# Setting the strain along [0001] under uniaxial stress to reach a wanted maximum zone-centre phonon frequency without LO shift for SiC (P6_3mc)

Here is a search problem. For SiC (P6_3mc), at which strain along [0001] under uniaxial stress does the maximum zone-centre phonon frequency without LO shift come to 929 cm⁻¹ within 3 cm⁻¹? The runs use PBEsol in VASP 6.6.1. Keep in mind that results can be obtained for -1.5, 0, +1.5 and +3 % only, so those are the settings we can check.

At -1.5 %, the first calculation gives 952 cm⁻¹. We began at one end of the range and got a value above the target. The search can only continue in one direction now. Trying +1.5 % gives 908 cm⁻¹. Using a linear estimate through the last two points gives about +0.1 %. The nearest setting is 0 %, and there the value is 931 cm⁻¹. That is close enough to the target of 929 cm⁻¹, and we can stop.